For MoTe2 (single layer), we look for the biaxial strain in its plane at which the film height comes to 4.16 Å, within 0.01 Å. Each run is a calculation with PBE in SIESTA. Calculations are available only at the following settings: -3, -1.5, 0, +1.5 and +3 %.

Our starting point is -1.5 %, which gives 4.24 Å. Too high, then. One result alone does not show the direction, so the next run is at 0 %. The result is 4.20 Å. A straight line through the last two runs reaches the target at about +1.5 %. The nearest available setting is +1.5 %, which gives 4.16 Å. The result lies within the tolerance, so no further runs are needed.